Which of 15 crystals of three elements has a transverse speed of sound of 3.5 km/s, within 0.1 km/s? The transverse speed of sound is calculated with PBEsol in VASP, one candidate at a time.

The mean atomic mass of each candidate is already known:

```
candidate	structure	mean atomic mass (u)
Ga4InP5	I-4	54.86
CdGeO3	R-3c	46.61
Sr2PCl	R-3m	60.42
Ti3NbC4	Pm-3m	35.57
NbRhSi	half-Heusler	74.63
NaTaO2	P6_3/mmc	58.98
K2PtI4	P4/mmm	111.55
MgNiBi	half-Heusler	97.33
BaTiS3	P3m1	56.28
Mg3CdO4	Pm	31.17
AlGa3S6	R3	42.85
SiGe6O8	F-43m	39.46
Sr4TeS3	Pm-3m	71.78
Al2NiCu	R3m	44.05
Cd3HgTe4	P-43m	131.03
```

Earlier results for crystals of three elements link mean atomic mass and transverse speed of sound: where the mean atomic mass is higher, the transverse speed of sound is mostly lower. This rule guides the search.

The first candidate is K2PtI4, and its transverse speed of sound comes out as 1.1 km/s.

That is too low, so a crystal with a lower mean atomic mass comes next: CdGeO3, with 46.61 u. It gives 3.5 km/s.

This crystal meets the target within the tolerance, which ends the search.